# Crystals that contain strontium: selection by band gap

Candidates: 16 crystals that contain strontium. Target band gap 3.38 eV ± 0.20 eV. One calculation per candidate, PBEsol, the unnamed code. Mean atomic mass of each candidate, already known:

```
candidate           mean atomic mass (u)
Sr2ZrNbO6 (P4/mmm)                 45.54
SrMg2 (P6_3/mmc)                   45.41
SrCaZr2O6 (P4/mmm)                 40.61
Ba3SrMo4O16 (P1)                   47.47
Sr3ZrIrO7 (I4mm)                   54.86
Sr2Al3Ge3PbH3 (R3)                 57.02
BaSrZrTiO6 (Pm)                    46.00
SrCa5GeSnO2 (Amm2)                 51.13
SrTi2PbO6 (P4/mmm)                 48.65
SrSiP (R3)                         48.89
SrCu2Sb2 (P4/nmm)                  91.65
Sr2SnO4 (Cmce)                     51.14
Sr2SeSO6 (P-1)                     38.23
Sr2ScNbO6 (P4/mmm)                 40.91
SrZrAl2O6 (I-42m)                  32.88
SrCaF4 (P4/mmm)                    33.95
```

For crystals that contain strontium, earlier results give a trend: where the mean atomic mass is higher, the band gap is mostly smaller. The choice of candidates follows this. Start with SrTi2PbO6: 1.92 eV. To bring the result up, Sr2SeSO6 is calculated next, with a lower mean atomic mass of 38.23 u. It gives 3.45 eV. This crystal fits. No further candidates checked.